# Setting the minimum direct gap of HfMoO5 (I4mm) by pressure

At which pressure does the minimum direct gap of HfMoO5 (I4mm) reach 1.010 eV, within 0.008 eV? Calculations with PBEsol in the unnamed code are used to find out. The available settings are limited to 0, 2.5, 5 and 7.5 GPa.

First up is 2.5 GPa, giving 0.993 eV. The value is too low so far. One run is not enough to tell which direction helps, so we try 5 GPa next, which gives 1.031 eV. None of the available settings works. Results for 2.5 GPa and 5 GPa lie on either side of 1.010 eV, and there is no setting in between. Of the two, 2.5 GPa is closer at 0.993 eV, and a straight-line estimate reaches 1.010 eV at about 3.6 GPa.